# Search over biaxial strain in the (100) plane for a target in-plane stress in K4I2O (I4/mmm)

The aim here is to find the biaxial strain in the (100) plane at which K4I2O (I4/mmm) has an in-plane stress of -0.76 GPa, within 0.07 GPa. The in-plane stress was calculated with PBE in SIESTA. The setting can take only the values -2, -1, +1 and +2 %, and no other values were available for the calculations.

A first run at +1 % gives 0.31 GPa.

At this point the value is too high. It is known that more stretching needs more tensile stress. Following this, we chose -2 %, which gives -0.75 GPa.

With -0.75 GPa at -2 %, the target is met, after two runs.